Goal: a lattice parameter a of 5.3152 Å for CoSi2 (fluorite), within 0.0060 Å, set by pressure. All runs are PET-OMat-S calculations in UPET. The answer must come from runs at 0, 5, 10 and 15 GPa, since these are the only settings that can be computed.

The first run, at 0 GPa, gives 5.3568 Å. The value is too high. Since pressure usually shortens the lattice parameters, the next run uses 5 GPa, which gives 5.3178 Å. This is close enough to 5.3152 Å. The search is complete.